The question here is which of 13 crystals with the Heusler structure has a density of 10.4 g/cm³, within 0.3 g/cm³. The density is calculated with PBE in GPAW 26.7.0, one candidate at a time.

The following table lists the known mean atomic mass of each candidate.

```
candidate  mean atomic mass (u)
Al2CoRu                      53
VFe2Si                       48
Li2MgSn                      39
Li2CuP                       27
LiAl2Pd                      42
NbWMo2                      117
CoAg2Bi                     121
TiAl2Ni                      40
InCdSn2                     116
LiAl2Ir                      63
TaNbMo2                     116
Li2AgSn                      60
LiGa2Pt                      85
```

For crystals with the Heusler structure, earlier results suggest that a higher mean atomic mass usually comes with a higher density, and the search follows this.

We start with TiAl2Ni. Its density is 4.7 g/cm³. The value lies below the target. The next candidate, InCdSn2, has a higher mean atomic mass of 116 u and yields 7.2 g/cm³. Too low. Moving to a higher mean atomic mass, the search takes CoAg2Bi, at 121 u, which returns 10.4 g/cm³. This crystal meets the target of 10.4 g/cm³, and the search stops after three runs.